**A search over the biaxial strain in the (11-20) plane for a chosen volume per atom of Ru4Si3Ge (R3)**

For Ru4Si3Ge (R3), the goal is a volume per atom of 13.970 Å³ within 0.050 Å³, and PET-OMat-S calculations in UPET are used to find the biaxial strain in the (11-20) plane that achieves it. Because the runs could be performed only at 0, +1.5, +3 and +4.5 %, the search for the wanted value is restricted to these settings.

At 0 %, the initial run gives 13.608 Å³.

The value so far was too low. Because stretching a crystal usually gives it more volume, the next run used +3 %, which gave 14.126 Å³.

A linear estimate from the last two runs points to about +2.1 %, so we run at +1.5 %, the closest available setting, and obtain 13.864 Å³.

Although the results for the adjacent settings +1.5 % and +3 % enclose the target of 13.970 Å³, both lie outside the tolerance, so the search found no suitable setting. The closest is +1.5 %, with 13.864 Å³, and a straight-line estimate puts the crossing at about +2.1 %.